We look for a crystal with a surface energy of 2.6 J/m², within 0.1 J/m², among 11 films with (11-20) faces. Each candidate is calculated separately with PBEsol, using VASP 6.6.1. The table below gives the mean nearest-neighbour distance of each candidate, taken from earlier calculations.

| candidate | crystal structure | film | mean nearest-neighbour distance (Å) |
|---|---|---|---|
| TaB2(11-20) | P6/mmm | 7.7 Å | 1.9764 |
| Lu2Pt2BiSb(11-20) | R3m | 9.2 Å | 2.7249 |
| ZrRuN2(11-20) | R-3m | 6.6 Å | 2.0995 |
| K4HgP2(11-20) | R-3m | 5.6 Å | 2.8298 |
| AlGa2InSb4(11-20) | P3m1 | 4.4 Å | 2.6321 |
| InAgSn(11-20) | P3m1 | 3.5 Å | 2.7236 |
| Ga5SbAs4(11-20) | R3m | 6.1 Å | 2.4657 |
| AlCu2Ag2(11-20) | R3m | 8.4 Å | 2.5303 |
| VSiC2(11-20) | R3m | 4.6 Å | 1.8373 |
| SiSnC(11-20) | P3m1 | 7.3 Å | 2.0656 |
| Ca2N(11-20) | R-3m | 5.3 Å | 2.2285 |

Previous work on films with (11-20) faces indicates that a larger mean nearest-neighbour distance usually accompanies a lower surface energy. This relation helps decide which candidate to try next.

1. The first candidate is InAgSn(11-20), and its surface energy comes out as 0.6 J/m².
2. The result lies below the target, so the next choice is TaB2(11-20), with a smaller mean nearest-neighbour distance of 1.9764 Å. This gives 2.6 J/m².

This is the crystal the search was looking for, so no further candidates need to be checked.